Here is how I found the biaxial strain in its plane at which Bi2TeSe2 (single layer) has a band gap of 1.08 eV, to within 0.01 eV. All runs were done with PBE+D3(BJ) in CP2K 2026.2. Runs are possible only at -1.5, -0.75, 0, +0.75 and +1.5 %, so that is the set of settings to choose from.

I started at +1.5 % and got 1.01 eV.

With the first run at the very end of the range and its value too low, there was just one direction left to go. 0 % came next and gave 1.13 eV.

On a straight line through the previous two points the target falls at about +0.62 %. Taking the nearest setting, +0.75 %, gave 1.08 eV.

Since this lies within the tolerance, the search was complete after three runs.

For reference, the table below lists every run from above in the order it was done.

```
strain (%),band gap (eV)
1.5,1.01
0,1.13
0.75,1.08
```